Picking a crystal by its ionisation energy from films that contain magnesium

Which of these 11 films that contain magnesium has an ionisation energy of 5.303 eV, within 0.100 eV? We calculate the ionisation energy for one candidate at a time, using PBEsol in Quantum ESPRESSO. Each candidate's band gap is known from earlier calculations, as shown in this table:

| candidate | crystal structure | film | band gap (eV) |
|---|---|---|---|
| Mg3H2Cl4(100) | I4/mmm | 3.6 Å | 4.3 |
| MgZn2Cd2Te5(010) | Imm2 | 8.9 Å | 1.7 |
| MgZn3Cd2S6(10-10) | P31m | 11.7 Å | 2.2 |
| NaMgF3(001) | Pnma | 10.7 Å | 5.9 |
| Mg4CdS5(100) | I-4m2 | 4.0 Å | 2.9 |
| MgSiN2(110) | I-42d | 6.5 Å | 2.4 |
| CaMgC2N4(010) | C2/m | 3.4 Å | 3.9 |
| MgZn3Se2S2(11-20) | P3m1 | 7.8 Å | 2.4 |
| MgGeN2(010) | Pna2_1 | 13.3 Å | 2.2 |
| Mg2ZnSnO4(110) | I4mm | 6.5 Å | 1.9 |
| Sr2MgB2S6(100) | C2/m | 9.7 Å | 1.6 |

Here is a helpful pattern from earlier results: among films that contain magnesium, the band gap and the ionisation energy mostly rise together. So we let the band gap guide our choice. We begin with Sr2MgB2S6(100), and the result is 4.444 eV. To bring the value up, we go to a crystal with a larger band gap: Mg4CdS5(100), at 2.9 eV. This gives 6.271 eV. Too high. So we look for a smaller band gap and choose MgZn2Cd2Te5(010), at 1.7 eV. Its result is 5.312 eV. This crystal meets the target of 5.303 eV, so no more candidates need to be checked. In total the search took three runs.